To find which of 10 crystals of space group P6/mmm reaches a Drude plasma energy of 4.57 eV within 0.20 eV, candidates are calculated in turn with PBEsol in the unnamed code.

Earlier calculations provide the Fermi velocity for every candidate. These values are collected in the following table.

```
candidate,mean Fermi velocity (×10⁵ m/s)
NbB2,8.3
TaB2,8.9
Al2Mo,4.0
VB2,5.0
VAl2,2.4
SrB2,4.1
LaRu2,3.3
NaAu2,12.7
YC2,6.3
ScB2,6.1
```

The search is guided by a trend seen in earlier results for crystals of space group P6/mmm, where a higher Fermi velocity mostly comes with a higher Drude plasma energy.

The search starts with Al2Mo. Its calculated Drude plasma energy is 4.99 eV.

The value is above the target. The next candidate therefore has a lower Fermi velocity: LaRu2, at 3.3 ×10⁵ m/s, gives 4.40 eV.

The result falls within the tolerance, so this crystal is the one sought, found after two runs.